At which biaxial strain in the (111) plane does the mean nearest-neighbour distance of ZnTe (zinc blende) reach 2.6189 Å, to within 0.0005 Å? Calculations with PBEsol in Quantum ESPRESSO 7.5 are used to find out. Runs are possible at -0.5, 0, +0.5 and +1 % and at no other settings.

We begin at 0 %, which gives 2.6260 Å.

As things stand the result is too high. We know that stretching a crystal usually moves its atoms apart, and this points towards -0.5 %. That setting gives 2.6191 Å. The value lies inside the tolerance, so the search finishes with two runs.